We searched 13 crystals of space group P-3m1 for an elastic constant C11 of 265.00 GPa (tolerance 9.00 GPa), calculating one candidate after another with MACE-MPA-0 in MACE 0.3.16. The volume per atom of each candidate is already known from earlier calculations:

```
candidate   volume per atom (Å³)
Ba2MnSiS6                 22.604
CuPtSn2                   20.285
Sc2O3                     11.256
MgBe2As2                  16.267
NbV2O6                     9.956
Ba3HfTi2O9                13.673
ZrCrN2                    10.786
LaAl2BiO6                 13.391
Ni5Pd                     11.815
AlGa2InO6                 11.024
CsAg3O2                   27.489
CrFeP2                    11.901
CoNiSn2                   17.375
```

For crystals of space group P-3m1, earlier results show that a larger volume per atom mostly goes with a lower elastic constant C11. The choice of candidate follows this.

1. The search starts with NbV2O6, giving 339.53 GPa.
2. Above the target, hence a larger volume per atom: LaAl2BiO6, with 13.391 Å³, gives 112.56 GPa.
3. A linear estimate from the last two points suggests a volume per atom near 11.084 Å³. The closest remaining candidate is AlGa2InO6, at 11.024 Å³, giving 268.42 GPa.

This crystal matches the target of 265.00 GPa, and the search stops.